Among 9 films that contain calcium, one with an ionisation energy of 5.467 eV, within 0.100 eV, is sought. Each candidate gets its own PBE0@PBE calculation in GPAW. Geometries come from an earlier relaxation with r2SCAN.

Band gap of each candidate, from earlier calculations:

<table>
<tr><th>candidate</th><th>crystal structure</th><th>film</th><th>band gap (eV)</th></tr>
<tr><td>CaC2(010)</td><td>C2/c</td><td>8.2 Å</td><td>4.27</td></tr>
<tr><td>CaGaGeH(11-20)</td><td>P3m1</td><td>4.2 Å</td><td>1.68</td></tr>
<tr><td>CaSO4(100)</td><td>Cmcm</td><td>10.5 Å</td><td>8.24</td></tr>
<tr><td>CaCN2(11-20)</td><td>R-3m</td><td>7.4 Å</td><td>4.72</td></tr>
<tr><td>CaCd2C3N6(010)</td><td>C2/m</td><td>16.0 Å</td><td>4.42</td></tr>
<tr><td>CsCaBr3(10-10)</td><td>P6_3/mmc</td><td>13.4 Å</td><td>6.58</td></tr>
<tr><td>CaSe(110)</td><td>rock salt</td><td>8.3 Å</td><td>3.65</td></tr>
<tr><td>CaCd2P2(11-20)</td><td>P-3m1</td><td>4.3 Å</td><td>2.43</td></tr>
<tr><td>Ca2PI(11-20)</td><td>R-3m</td><td>17.2 Å</td><td>3.01</td></tr>
</table>

In films that contain calcium, band gap is a useful guide, since earlier results mostly pair a larger band gap with a higher ionisation energy.

First candidate: CaCd2C3N6(010), with an ionisation energy of 6.413 eV.

The value lies above the target. A smaller band gap is called for, and Ca2PI(11-20), at 3.01 eV, gives 4.670 eV.

A linear estimate from the last two results points to a band gap near 3.65 eV. The closest remaining candidate is CaSe(110), at 3.65 eV, which gives 5.451 eV.

This is the crystal sought, and the search ends.